**Strain along [110] under uniaxial stress that gives Ca3PbO (Pm-3m) the wanted volume per atom**

The workflow varies the strain along [110] under uniaxial stress for Ca3PbO (Pm-3m). It stops when the calculated volume per atom is within 0.02 Å³ of 22.47 Å³. All runs use r2SCAN+rVV10 in VASP 6.6.1. The available settings are limited to -1, 0, +1 and +2 %.

The search starts at 0 %. The result is 22.62 Å³.

The value so far is too high. Since stretching a crystal usually gives it more volume, the next setting is taken from the side this points to. That setting is −1 %. It gives 22.46 Å³.

The target of 22.47 Å³ is reached within the tolerance. The search stops after two runs.